Which of 14 crystals that contain magnesium has a minimum direct gap of 2.5 eV, within 0.1 eV? To find out, the minimum direct gap is calculated with AM05 in SIESTA for one candidate at a time. Earlier calculations give the volume per atom of each candidate, as listed in the following table.

```
candidate           volume per atom (Å³)
Mg3ZnO4 (P4/mmm)                     9.6
RbMg4As2P (P4/mmm)                  25.6
Mg4Te2SeS (C2/m)                    22.7
KMgAs (P4/nmm)                      26.9
MgZn4Se2S3 (R3m)                    21.9
Mg3CdSe2S2 (Cmm2)                   25.4
MgTi2O5 (Cmcm)                      11.4
MgSnBi2O6 (R3)                      13.6
KMgSb (P4/nmm)                      31.9
Mg2TeS (P-4m2)                      28.3
SrMgHfTiO6 (F-43m)                  12.5
KMgScN2 (P-4m2)                     19.1
Mg3Te2Se (P-3m1)                    24.4
Mg3HgSe2S2 (Cmm2)                   25.4
```

Previous results for crystals that contain magnesium indicate that a larger volume per atom mostly comes with a smaller minimum direct gap. Candidates are chosen with this in mind.

1. A first calculation, for Mg3CdSe2S2, yields a minimum direct gap of 2.3 eV.
2. Below the target as it is, this result calls for a crystal with a smaller volume per atom. The choice falls on Mg3Te2Se, with 24.4 Å³, which gives 1.5 eV.
3. Against expectation, the calculation for Mg3Te2Se leads away from the target. Since the volume per atom does not account for everything, more candidates have to be tried. Since the value falls short of the target, the search moves to MgSnBi2O6, whose volume per atom of 13.6 Å³ is smaller. Its result is 3.1 eV.
4. Drawing a straight line through the last two points, one expects the target at a volume per atom of roughly 17.6 Å³. The nearest remaining crystal is KMgScN2, with 19.1 Å³, which yields 2.5 eV.

The crystal sought is therefore this one, found within the tolerance of the target after four runs.